This section asks which share of In replaced by Ga gives ScIn3O6 (R3) an elastic constant C11 of 267.27 GPa, within 3.00 GPa, and answers it with PBE calculations in VASP. Calculations can be done at 0, 33.3, 66.7 and 100 % and at no other setting.

The first run, at 33.3 %, gives 280.66 GPa. With the value too high and the direction unknown after one run, the next run is at 100 %. It yields 323.65 GPa. A straight line through the last two runs reaches the target at about 13 %. The nearest setting available is 0 %, which gives 265.40 GPa. With this value the target of 267.27 GPa is met, and no further run is needed.